The question here is simple: which biaxial strain in the (010) plane gives NiPdGe2 (P2_1/m) a volume per atom of 15.31 Å³, to within 0.01 Å³? We answer it step by step with CHGNet 0.3.0 calculations in the chgnet package. Each calculation has to use one of the settings listed here: -3, -1.5, 0, +1.5 and +3 %.

We begin at 0 %, which gives 15.27 Å³. So far the value is too low. Since stretching a crystal usually gives it more volume, the next setting to try is +3 %, which gives 15.38 Å³. If we draw a straight line through the last two results, it meets the target at roughly +1.1 %. We therefore run at +1.5 %, the closest available setting, and get 15.31 Å³. This is within the tolerance, so the search ends here.